Using VASP 6.6.1 with evGW0@r2SCAN, we calculate the band gap of 13 crystals that contain gallium, one at a time, until one reaches 7.619 eV within 0.300 eV. The crystal structures were relaxed beforehand with PBEsol. We list the known mean atomic mass for each candidate here.

```
candidate    structure  mean atomic mass (u)
NaGaSe2          I-42d                 62.66
Na2GaH4ClO4     P4/nmm                 18.27
LiGaO2            R-3m                 27.17
GaTlSe2         I4/mcm                108.01
ZnAlGaO4          Imma                 32.30
Li3Al2GaO6        C2/m                 20.04
MgAlGaO4          Imma                 26.43
GaAgSe2          I-42d                 83.88
Li3AlGa2O6        C2/m                 23.60
AlGaTl2Se4       I-42m                102.67
Al2GaInN4         P3m1                 36.82
GaBN2             P3m1                 27.14
NaGa2AgSe4         I-4                 73.27
```

Since earlier results for crystals that contain gallium mostly pair a higher mean atomic mass with a smaller band gap, we choose candidates accordingly.

We start with MgAlGaO4, which gives 6.752 eV. The value is too low, and Na2GaH4ClO4, having a lower mean atomic mass of 18.27 u, is therefore examined. It gives 7.771 eV. This is the crystal we were after, which completes the search.